## Finding the strain along [11-20] under uniaxial stress at which Si3Ge5 (P3m1) reaches a wanted uniaxial stress

Using GPAW 26.7.0 with PBE, we search for the strain along [11-20] under uniaxial stress at which the uniaxial stress of Si3Ge5 (P3m1) equals -1.36 GPa, allowing 0.10 GPa. Runs can be performed at -1, -0.5, +0.5 and +1 %, but not at any intermediate setting.

The first calculation, at -0.5 %, yields -0.69 GPa. Because more stretching needs more tensile stress, a value that is too high points toward -1 %. That run gives -1.39 GPa. The result falls within the tolerance, and no further runs are needed. Interpolated between the runs, -1.36 GPa is reached at roughly -0.979 %.